Which of the films with (11-20) faces has the electron affinity I need

Goal: find which of 14 films with (11-20) faces comes to an electron affinity of 3.395 eV, within 0.100 eV. I ran HSE06@PBE in GPAW, one candidate after another. All structures come from an earlier relaxation with PBE.

From earlier calculations I have the band gap for every candidate:

```
candidate          crystal structure   film  band gap (eV)
AlGaB2N4(11-20)                 P3m1  4.3 Å           2.76
Cd3Te2Se(11-20)                 P3m1  4.6 Å           2.59
CdTe(11-20)                 wurtzite  9.4 Å           2.21
Cd3TeSe2(11-20)                 P3m1  4.5 Å           2.61
KCaCO3F(11-20)                 P-6m2  5.2 Å           5.53
B2PN(11-20)                      R3m  8.7 Å           1.19
BaHgO2(11-20)                   R-3m  4.2 Å           4.17
MgCdSeS(11-20)                   R3m  8.4 Å           3.03
GaAlAs2(11-20)                   R3m  6.1 Å           0.93
InP(11-20)                  wurtzite  4.2 Å           2.69
Zr2Rh2BiSb(11-20)                R3m  9.0 Å           0.50
Y2O3(11-20)                    P-3m1  3.7 Å           4.24
Zn2TeS(11-20)                    R3m  4.1 Å           3.52
RbClO3(11-20)                    R3m  9.1 Å           6.54
```

Among films with (11-20) faces, a larger band gap has mostly gone with a smaller electron affinity in earlier results, so I let that guide which candidate to try.

First candidate: Zn2TeS(11-20), with 2.898 eV. Below the target, so I went to a smaller band gap. AlGaB2N4(11-20) (2.76 eV) gives 3.109 eV. Linear estimate: band gap of about 1.73 eV. Nearest candidate left: CdTe(11-20) (2.21 eV), result 3.663 eV. By a straight line through the two latest results, the target lies near a band gap of 2.48 eV. So next is Cd3Te2Se(11-20), at 2.59 eV: 3.410 eV. That matches the target of 3.395 eV within the tolerance, so this crystal is the one, found after four runs.